In this part we want to find the biaxial strain in the (010) plane at which the maximum atomic spin moment of FeNiP (Pm) reaches 2.145 μB, within 0.006 μB. To answer this we ran calculations with PBEsol in SIESTA 5.4.2. The structures we used were relaxed beforehand with a different method, PBE. Only the settings -2, -1, 0, +1 and +2 % were possible for the runs.

At 0 %, the result is 2.089 μB.

That falls short of the target. To find out which direction helps, we made a second run at +2 % and got 2.144 μB.

This meets the target of 2.145 μB within the tolerance, which ends the search.